Search for the pressure that sets the lattice parameter a of Mg2Sn (antifluorite)

The aim is to find the pressure at which Mg2Sn (antifluorite) has a lattice parameter a of 6.571 Å, within 0.010 Å. The lattice parameter a is calculated with PET-OMat-S in UPET 0.3.1. The available settings are limited to 0, 1.5, 3, 4.5 and 6 GPa.

At 6 GPa, the first run yields 6.551 Å. The value so far is too low. Since pressure usually shortens the lattice parameters, the next setting is 4.5 GPa, which gives 6.600 Å. No setting meets the target. The target lies between the results for the neighbouring settings 4.5 GPa and 6 GPa, but neither is within the tolerance. The closest is 6 GPa, with 6.551 Å. Linear interpolation between the two results reaches 6.571 Å at about 5.4 GPa.